The search looked for a formation energy of -0.8484 eV/atom, within 0.0500 eV/atom, among 11 crystals of space group F-43m. Each candidate was calculated in turn in VASP at the PBEsol level.

Each candidate's mean atomic mass had been known before the search and is given here.

```
candidate   mean atomic mass (u)
Ge7Sn8C                     91.9
TiCu2Au                     93.0
MnInFeCo                    71.1
TlClO4                      50.6
ZrHfV4                      78.9
MnAl4HgSe8                  71.1
GdMgNi4                     69.4
LiCd2Ge                     76.1
CaZrHfPbO6                  61.3
CsNaGeBr6                   78.7
MgZnAgSb                    79.8
```

The search was guided by a trend seen earlier for crystals of space group F-43m: where the mean atomic mass was higher, the formation energy was mostly higher as well.

First, ZrHfV4 was taken, giving a formation energy of 0.0326 eV/atom. Too high. The search moved to a lower mean atomic mass and chose GdMgNi4, at 69.4 u, which gave -0.3848 eV/atom. From the last two results, a straight line gave a mean atomic mass of about 58.8 u for the target. CaZrHfPbO6, at 61.3 u, was the nearest remaining crystal and gave -2.9337 eV/atom. The search stopped at this point. Its guiding rule, applied to the results obtained so far, pointed to a mean atomic mass between 61.3 u and 69.4 u. No untried candidate had a mean atomic mass in that interval. The nearest value found was -0.3848 eV/atom, for GdMgNi4.